# Adjustment of the minimum direct gap of ZnS (wurtzite) through the biaxial strain in the (0001) plane

For ZnS (wurtzite), the biaxial strain in the (0001) plane is sought at which a minimum direct gap of 4.212 eV is obtained, with a tolerance of 0.004 eV. All runs were carried out with PBE0@PBE in GPAW. Prior to these calculations, all structures had been relaxed with PBEsol. Runs can be carried out at -0.75, 0, +0.75 and +1.5 % and at no other settings.

The search is started at +0.75 %, which yields 4.203 eV.
With the value too low and the direction of change not yet known, a second setting, +1.5 %, is tried. This gives 4.129 eV.
The direction of the last step proved wrong. A calculation at −0.75 %, on the other side, gives 4.231 eV.
Assuming a linear dependence between the last two points, the target would be reached at about −0.33 %. At 0 %, the nearest setting available, 4.222 eV is obtained.
The target of 4.212 eV lies between the results for 0 % and +0.75 %, which are neighbouring settings, but neither result is within the tolerance. The closest is +0.75 %, with 4.203 eV. Linear interpolation between the two results reaches the target at about +0.39 %.